### Searching crystals that contain hydrogen for a chosen minimum direct gap

Among 11 crystals that contain hydrogen, we look for one with a minimum direct gap of 6.23 eV, to within 0.10 eV. Each candidate is calculated in turn with PBE0@PBE, using GPAW 26.7.0. The crystal structures were relaxed beforehand with r2SCAN. We already know the mean atomic mass of all candidates, as follows.

| candidate | mean atomic mass (u) |
|---|---|
| MgH2 (rutile) | 8.8 |
| BaH2 (fluorite) | 46.4 |
| BaH2 (Pnma) | 46.4 |
| Ca2PH3O6 (P-62m) | 17.5 |
| NaTeHO4 (P2_1/c) | 30.8 |
| H4BrN (P-43m) | 16.3 |
| BaH2 (rutile) | 46.4 |
| BaH2 (P6_3/mmc) | 46.4 |
| Mg2SiH2O5 (Imm2) | 15.9 |
| NaHSeO4 (P2_1/c) | 23.9 |
| Ca3H2I4 (I4/mmm) | 70.0 |

Earlier results for crystals that contain hydrogen show that those with a higher mean atomic mass mostly have a smaller minimum direct gap, and this guides the choice.

1. The search begins with Ca2PH3O6, whose minimum direct gap turns out to be 4.19 eV.
2. Too low. The next candidate, MgH2, has a lower mean atomic mass of 8.8 u and gives 6.52 eV.
3. The straight line through the two most recent results meets the target at a mean atomic mass near 9.9 u. So Mg2SiH2O5 is next, at 15.9 u, and it gives 7.27 eV.
4. With Mg2SiH2O5, the value went the wrong way despite the rule of thumb. Evidently the mean atomic mass is not the only factor, and the search goes on. We are above the target, so we move to a higher mean atomic mass and take H4BrN (16.3 u). The result is 6.23 eV.

So this is the crystal in question, and no further candidates need to be checked.